11 crystals of space group I4/mcm that contain oxygen are candidates. Goal: minimum direct gap 0.707 eV within 0.070 eV. The minimum direct gap of each is computed in turn with PBE in VASP 6.6.1.

Formation energy from earlier calculations, by candidate:

| candidate | formation energy (eV/atom) |
|---|---|
| MgTiO3 | -2.729 |
| YAlO3 | -3.287 |
| CaZrO3 | -3.263 |
| HfPbO3 | -2.578 |
| CaTiO3 | -3.148 |
| SrTiO3 | -3.162 |
| SrHfO3 | -3.403 |
| LaAlO3 | -3.317 |
| AlInO3 | -2.102 |
| MgHfO3 | -2.887 |
| ScAlO3 | -3.082 |

Among crystals of space group I4/mcm that contain oxygen, a higher formation energy mostly goes with a smaller minimum direct gap, according to earlier results. The search uses this. HfPbO3 is calculated first: 2.363 eV. A candidate with a higher formation energy should bring the value down. The next one is AlInO3, whose formation energy is -2.102 eV/atom, and it gives 0.755 eV. With a target of 0.707 eV, this crystal meets the criterion, and no further crystals are needed.